For HfSeS (C2/m), we look for the pressure giving a change in volume per atom of -9.202 %, accepting results within 0.400 %. The calculations use r2SCAN+rVV10 in VASP. Runs are possible at 1.5, 3, 4.5 and 6 GPa and at no other setting.

We start at 1.5 GPa, which gives -4.145 %. The first run used a setting at the end of the available range, and its result was too high. Only settings on one side therefore remain, and the next to try is 3 GPa, which gives -7.071 %. Drawing a straight line through the two most recent points suggests about 4.1 GPa. The closest setting that can be used is 4.5 GPa, yielding -9.403 %. This lies within the tolerance, so the search ends.